# A wanted density of states near the Fermi level among films that contain calcium: work so far

Among 10 films that contain calcium, I am looking for one with a density of states near the Fermi level of 0.607 states/eV per atom, within 0.010 states/eV per atom. I calculate the density of states near the Fermi level one candidate at a time with r2SCAN in the unnamed code.

Here are the known values of the mean nearest-neighbour distance for the candidates, taken from earlier calculations.

```
candidate           crystal structure                     film  mean nearest-neighbour distance (Å)
CaCo2Si2(100)                       –  10 Å, Co at the surface                                2.375
CaRu4Sn6(001)                   I-42m                    9.8 Å                                2.669
CaRuO3(100)                      Pnma                   11.1 Å                                2.016
CaSiGe(11-20)                     R3m                    7.8 Å                                2.581
CaGaPt(010)                      Pnma                    8.8 Å                                2.657
Ba5CaAl4Si4(010)                    –  10 Å, Ca at the surface                                2.865
CaLi2(10-10)                 P6_3/mmc                   15.9 Å                                3.238
CaGa2(10-10)                 P6_3/mmc                    3.8 Å                                2.639
Ca5Zn4Co6Si10(100)                  –  10 Å, Zn at the surface                                2.431
CaMg2(10-10)                 P6_3/mmc                   16.2 Å                                3.239
```

To choose the next candidate, I relied on earlier results for films that contain calcium: in these, a larger mean nearest-neighbour distance mostly comes with a higher density of states near the Fermi level.

I started with CaRu4Sn6(001). Its density of states near the Fermi level comes out as 0.712 states/eV per atom.

The value is above the target. I therefore chose CaCo2Si2(100), with its smaller mean nearest-neighbour distance of 2.375 Å, and got 0.612 states/eV per atom.

This crystal is the one that matches the target of 0.607 states/eV per atom, so the search is complete.